The aim here is to identify, among 16 crystals of two elements, a crystal whose basal-plane thermal expansion coefficient at 300 K equals 12 ×10⁻⁶/K within 1 ×10⁻⁶/K. Candidates are calculated one after another with PBEsol in VASP. Earlier calculations provide the shear modulus for every candidate, as given in the following table.

| candidate | structure | shear modulus (GPa) |
|---|---|---|
| Mg3As2 | P-3m1 | 25.90 |
| Al5W | P6_322 | 103.41 |
| VB2 | P6/mmm | 256.94 |
| BaO2 | I4/mmm | 40.10 |
| GaSb | R-3m | 28.67 |
| SnC | wurtzite | 90.13 |
| GeO2 | rutile | 133.37 |
| CuW | P4/nmm | 69.97 |
| TaNi2 | I4/mmm | 81.30 |
| AlCu | WC type | 52.74 |
| SiSn | P-6m2 | 36.74 |
| TaC | WC type | 146.64 |
| RhBi | NiAs type | 48.00 |
| RhRu | P-3m1 | 154.14 |
| Ag2F | CdI2 type | 23.38 |
| Al3Pt | P-6m2 | 30.17 |

Previous results for crystals of two elements indicate that the basal-plane thermal expansion coefficient at 300 K is mostly smaller where the shear modulus is higher. This relation informs the selection.

The first candidate is GeO2, for which the basal-plane thermal expansion coefficient at 300 K comes out as 7 ×10⁻⁶/K.

Being too low, this value points to a crystal with a lower shear modulus. Al5W, with 103.41 GPa, is calculated next and gives 10 ×10⁻⁶/K.

The last two results, joined by a straight line, point to a shear modulus of about 83.44 GPa. This is best matched among the remaining candidates by TaNi2 (81.30 GPa), for which the value is 8 ×10⁻⁶/K.

With TaNi2, the result moves away from the target, in contrast to what the rule of thumb suggests. Since the shear modulus is clearly not decisive by itself, the search is continued. To raise the result, the search moves to a lower shear modulus, selecting RhBi (48.00 GPa). The value obtained is 12 ×10⁻⁶/K.

The result matches the target of 12 ×10⁻⁶/K, so this crystal is the one sought.